# GaAlN2 (P3m1): adjusting biaxial strain in the (11-20) plane to reach a wanted volume per atom

To see at which biaxial strain in the (11-20) plane GaAlN2 (P3m1) attains a volume per atom of 10.76 Å³, within 0.02 Å³, we run a sequence of calculations with r2SCAN in VASP 6.6.1. We should keep in mind that runs can only be made at the following settings: -1, 0, +1 and +2 %.

A first run at 0 % yields 10.92 Å³. The value so far is too high. Since stretching a crystal usually gives it more volume, the next setting should lie on the side this indicates, and so we take -1 %, which gives 10.77 Å³. That lies within the tolerance of the target, so the search ends here.